Search for NiAs (NiAs type): at what pressure is the volume per atom equal to 13.725 Å³, within 0.030 Å³? Each run is a PBEsol calculation in VASP 6.6.1. Runs are available only at 0, 2, 4 and 8 GPa.

At 0 GPa, the first run gives 13.885 Å³. The value is too high, and pressure lowers the volume per atom. So 2 GPa comes next. It gives 13.712 Å³. That is close enough to 13.725 Å³. Search done after two runs.